# A search by density among crystals of space group R-3m

The task: among 11 crystals of space group R-3m, find a crystal with a density of 5.2 g/cm³, within 0.3 g/cm³. CP2K 2026.2 with PBE calculates one candidate after another.

For every candidate, we already know the mean atomic mass, listed here:

```
candidate  mean atomic mass (u)
CoPtO2                       72
Hf5As4C                     120
CuRu                         82
CaGe2                        62
ZrWN2                        76
HfSn3S8                      66
TiTaSi2                      71
RbKSn2O3                     59
LaAgO2                       70
HfTaO4                       71
TaAgAs2                     110
```

Among crystals of space group R-3m, a higher mean atomic mass mostly goes with a higher density, as earlier results show. The search uses this to choose its candidates. A first calculation for HfTaO4 yields 11.1 g/cm³. This is too high, so the next candidate has a lower mean atomic mass: RbKSn2O3, with 59 u. It gives 4.0 g/cm³. A straight line through the last two results puts the target at a mean atomic mass of about 61 u. Among the crystals left, CaGe2 comes nearest with 62 u, and it gives 4.2 g/cm³. This is too low, so the next candidate has a higher mean atomic mass: HfSn3S8, with 66 u. It gives 4.5 g/cm³. A higher mean atomic mass should raise the value, so we try LaAgO2 (70 u) and find 5.8 g/cm³. The results collected so far and the rule behind the search point to a mean atomic mass between 66 u and 70 u. The untried candidates do not reach into this window, so the search closes without a find. Of the crystals computed, LaAgO2 comes closest, with 5.8 g/cm³.